Finding the uniaxial strain along y that gives InSb (rock salt) a chosen volume per atom

The question is which uniaxial strain along y brings the volume per atom of InSb (rock salt) to 28.6 Å³, within 0.1 Å³. Calculations with r2SCAN in the unnamed plane-wave code answer it. The set of possible settings is limited to -2.91, 0, +0.2 and +1.34 %.

First setting: 0 %. Result: 28.2 Å³. The value so far is too low. It is known that stretching a crystal usually gives it more volume. This points to +0.2 %. The run there gave 28.3 Å³. The linear estimate from the last two runs is about +0.80 %. The closest setting on offer is +1.34 %. The result is 28.6 Å³. The value falls inside the tolerance. The search took three runs in all.